**Setting the volume per atom of CdF2 (fluorite) by adjustment of strain along [001] under uniaxial stress**

The objective is a volume per atom of 13.648 Å³ for CdF2 (fluorite), to within 0.010 Å³, by adjusting the strain along [001] under uniaxial stress. Each run is a PBE calculation in VASP. Only the following settings can be evaluated: -3, -2, -1 and 0 %.

The search begins at 0 %, which gives 13.775 Å³. The value so far is too high. Since stretching a crystal usually gives it more volume, the next run uses -2 %, which gives 13.648 Å³. This is within the tolerance of the target, and the search ends.